The task is to pick out, from 13 films with (110) faces, one that has an electron affinity of 4.48 eV within 0.10 eV. We calculate the electron affinity for a single candidate at a time with PBE+D3, run in CP2K. Before these calculations, the crystal structures had already been relaxed with a different method, PBE. The band gap of each candidate is already known from earlier calculations, and the table below lists it.

| candidate | crystal structure | film | band gap (eV) |
|---|---|---|---|
| AgPS3(110) | C2/m | 5.7 Å | 1.6 |
| Si2GeC(110) | Pmc2_1 | 6.0 Å | 0.4 |
| Cs2GaAgF6(110) | Fm-3m | 6.4 Å | 2.8 |
| NaLaO2(110) | I4_1/amd | 5.1 Å | 1.0 |
| InCuSe2(110) | I-42d | 8.3 Å | 0.6 |
| Cs2LiCl3(110) | Cmcm | 8.4 Å | 4.3 |
| Sb4Te3Se3(110) | C2/m | 14.0 Å | 0.6 |
| LiCuO(110) | I4/mmm | 12.0 Å | 1.5 |
| BaSe(110) | rock salt | 9.4 Å | 1.9 |
| GeSnO4(110) | I4_1md | 7.0 Å | 1.6 |
| AlAs(110) | zinc blende | 14.2 Å | 0.9 |
| MgTe(110) | zinc blende | 20.7 Å | 2.1 |
| AlN(110) | zinc blende | 9.3 Å | 2.7 |

A helpful pattern comes from earlier results for films with (110) faces: when the band gap is larger, the electron affinity is mostly smaller. We use this to decide where to look.

To get started, we calculate InCuSe2(110) and obtain 4.37 eV.

This is too low, so we next try a crystal with a smaller band gap: Si2GeC(110), whose band gap is 0.4 eV. It gives 4.47 eV.

This crystal therefore meets the target of 4.48 eV within the tolerance, and the search stops after two runs.